For W2Mo2Te7S (Pm), the aim was to find the strain along [100] under uniaxial stress at which the minimum direct gap reaches 0.877 eV, to within 0.004 eV. The calculations were made with r2SCAN in VASP. All structures had first been relaxed with rev-vdW-DF2, and the calculations were made on those. Runs are possible only at the following settings: -2, -1, 0, +1 and +2 %.

The calculation at +1 %, the first of the series, gave 0.835 eV. This value is too low. As one run does not show which way to go, I tried −1 % next, which gave 0.879 eV.

The target is therefore reached at −1 %, where the value is 0.879 eV. This required two runs. If one interpolates between the runs, a value of exactly 0.877 eV corresponds to about −0.91 %.